Among 12 crystals of space group P4/mmm that contain molybdenum, we look for a volume per atom of 13.921 Å³, within 0.200 Å³, and run LDA in GPAW on one candidate at a time.

For every candidate, we know the mean atomic mass in advance, as the table shows.

\begin{tabular}{lr}
\hline
candidate & mean atomic mass (u) \\
\hline
TaMoCN & 75.73 \\
Ta3Mo & 159.70 \\
WMoSi4 & 65.36 \\
NbMo2 & 94.94 \\
WMo2 & 125.25 \\
AlMo & 61.47 \\
RuMo & 98.51 \\
V3Mo & 62.19 \\
TaMo2 & 124.28 \\
HfMoN2 & 75.61 \\
TiMoCN & 42.46 \\
VW2MoSi8 & 61.60 \\
\hline
\end{tabular}

The choice follows a trend in earlier results for crystals of space group P4/mmm that contain molybdenum: a higher mean atomic mass usually comes with a larger volume per atom.

1. The search starts with V3Mo and yields 13.134 Å³.
2. Since the value lies below the target, we choose a higher mean atomic mass and calculate HfMoN2 (75.61 u), which gives 10.413 Å³.
3. With HfMoN2, the value moves away from the target despite the rule of thumb. The mean atomic mass is thus not the only factor, and we go on. Since the value lies below the target, we choose a higher mean atomic mass and calculate WMo2 (125.25 u), which gives 15.116 Å³.
4. From a linear estimate, the target lies at a mean atomic mass of about 112.64 u. Among the candidates left, TaMo2 is closest with 124.28 u, giving 15.627 Å³.
5. The rule of thumb fails for TaMo2, whose result moves away from the target, showing that the mean atomic mass does not settle everything. The search proceeds. Since the value lies above the target, we choose a lower mean atomic mass and calculate RuMo (98.51 u), which gives 14.018 Å³.

With this result the search finds its crystal and stops after five runs.